# Which of the crystals of four elements came closest to the wanted mean nearest-neighbour distance

In this example we had 14 crystals of four elements and wanted to find one with a mean nearest-neighbour distance of 2.5027 Å, within 0.0500 Å. We calculated the mean nearest-neighbour distance with PBEsol in VASP, one candidate at a time. The table below lists the mean atomic mass of each candidate, which was already known before the search.

| candidate | mean atomic mass (u) |
|---|---|
| Cu3Ag3SnP (Pmm2) | 83.0 |
| Na3LiAl4O8 (C2) | 19.5 |
| Ba6AgBiN2 (P-6m2) | 116.9 |
| ZrPdSiGe (Pm) | 74.6 |
| GaSbAsP (P3m1) | 74.3 |
| CaZnGe2O6 (P4/mmm) | 34.7 |
| TaVIn2O8 (Amm2) | 49.1 |
| CaLaSn5Pb (Pmm2) | 122.5 |
| K3NaSe2O8 (P-3m1) | 30.4 |
| LiGaInPt (F-43m) | 96.6 |
| CdCuW2O8 (P2) | 56.0 |
| LaReBiSb (I4/mmm) | 164.0 |
| YScAlN3 (Amm2) | 33.8 |
| KTlPb2I6 (C2/m) | 141.9 |

We used a trend seen in earlier results for crystals of four elements: those with a higher mean atomic mass mostly had a larger mean nearest-neighbour distance. This guided which candidate we picked.

Our first calculation was for LiGaInPt, which gave 2.7385 Å. The result was above the target. We therefore picked ZrPdSiGe, with a lower mean atomic mass of 74.6 u, and got 2.5736 Å. Using a linear estimate from the last two results, we expected the target at a mean atomic mass of about 65.1 u. Among the remaining candidates, CdCuW2O8 was nearest, at 56.0 u. It gave 1.8938 Å. We drew a straight line through the last two results. It reached the target at a mean atomic mass of about 72.7 u, so we took GaSbAsP, the closest remaining candidate at 74.3 u. It gave 2.4866 Å. That was close enough, and we had found the crystal we were after.